Question: which of 10 crystals of space group Pmn2_1 that contain boron has a formation energy of -0.451 eV/atom, within 0.050 eV/atom? The formation energy is calculated with PBEsol in GPAW, one candidate at a time. Earlier calculations give the mean nearest-neighbour distance of each candidate:

```
candidate,mean nearest-neighbour distance (Å)
CoNiB2,1.945
FeNiB2,1.961
ScTaB2,2.139
HgSiB2C,1.891
ZnSiB2C,1.839
HgSnB2C,2.001
ZnGeB2C,1.863
HgGeB2C,1.944
FeCoB2,1.954
ScVB2,2.063
```

Guide: among crystals of space group Pmn2_1 that contain boron, earlier results link a larger mean nearest-neighbour distance with a lower formation energy in most cases.

Starting with CoNiB2, the calculation gives -0.382 eV/atom.

Too high, so next a crystal with a larger mean nearest-neighbour distance: FeCoB2, at 1.954 Å. It gives -0.434 eV/atom.

This is the crystal sought, and the search stops here after two runs.